# Crystals that contain palladium screened for a target volume per atom

Among 12 crystals that contain palladium, the task is to find one with a volume per atom of 24.49 Å³, within 0.40 Å³. The volume per atom is calculated with rev-vdW-DF2 in VASP, one candidate at a time.

For each candidate, the mean atomic mass is already known and is given in the following table.

```
candidate   structure  mean atomic mass (u)
PdPtS4           P2/m                  71.6
PdPtSe3S         P2_1                  95.1
Pd2NCl          P-6m2                  65.6
PdPtSe2S2         P-1                  87.3
HfPdTe4          P2/m                 132.6
NiPdSi2        Pmc2_1                  55.3
Mg4Pd            Ccce                  40.7
PdPtTe4        P2_1/c                 135.3
PdBrCl           R-3m                  73.9
Nb2PdSe3S3         Cm                  69.5
PdSn4            Ccce                 116.3
PdSe2O5          C2/c                  43.0
```

The selection is guided by a trend seen in earlier results for crystals that contain palladium: a higher mean atomic mass mostly comes with a larger volume per atom.

First, PdPtS4 is calculated, giving 17.56 Å³. The result is below the target. We therefore move to a crystal with a higher mean atomic mass, namely HfPdTe4 (132.6 u), which gives 27.76 Å³. A linear estimate from the last two results places the target near a mean atomic mass of 113.0 u. The closest remaining candidate is PdSn4 (116.3 u), which gives 24.33 Å³. This crystal meets the requirement, and the search ends here.